At which pressure does the density of FeB3N4 (P-6m2) reach 3.08 g/cm³, within 0.01 g/cm³? Calculations with GFN1-xTB in tblite 0.8.0 answer this. Runs can only be done at 0, 0.5, 1 and 1.5 GPa. Nothing in between is available.

The first run, at 0 GPa, gives 2.95 g/cm³. So far the result is too low. It is known that pressure raises the density. This points to 0.5 GPa as the next setting, and it gives 3.02 g/cm³.

A straight line through the last two runs reaches the target at about 0.93 GPa. The nearest available setting is 1 GPa, which gives 3.08 g/cm³. This lies within the tolerance, and the search ends.